Searching crystals that contain tin for a target effective hole mass

Which of 15 crystals that contain tin has an effective hole mass of 0.35 mₑ, within 0.06 mₑ? We compute the effective hole mass one candidate at a time with PBEsol in GPAW 26.7.0.

Below are the minimum direct gaps of the candidates, as found in earlier calculations.

| candidate | minimum direct gap (eV) |
|---|---|
| MgCdSn2P4 (I-4) | 0.858 |
| HfAl2SnO6 (R3) | 2.912 |
| Si2SnO6 (C222) | 3.288 |
| Cs2SrSnCl6 (P4/mmm) | 1.458 |
| Tl2SnPbF6 (P4/mmm) | 0.658 |
| BaSrTiSnO6 (Pmm2) | 3.131 |
| Hf3SnSe8 (P-4) | 1.522 |
| HfSnS4 (P2_1) | 0.854 |
| SiGe2SnO8 (C2/m) | 1.828 |
| Sc2SnPbO6 (Pmm2) | 1.270 |
| Si3Ge5Sn2 (C2) | 0.618 |
| SiGe2SnO8 (Pm) | 1.708 |
| MgZnSnSe4 (I-4) | 1.195 |
| Ba2SnS3 (P-3m1) | 1.552 |
| SnPbBi2O6 (R32) | 0.761 |

Among crystals that contain tin, a larger minimum direct gap has mostly gone with a larger effective hole mass in earlier results. The choice follows this.

We start with MgCdSn2P4, which gives 0.19 mₑ. Too low. Next is Sc2SnPbO6, with the larger minimum direct gap of 1.270 eV, giving 0.71 mₑ. Since the value is too high, we pick MgZnSnSe4 with its smaller minimum direct gap (1.195 eV) and obtain 0.39 mₑ. That is within tolerance. This crystal is the one looked for, and the search ends.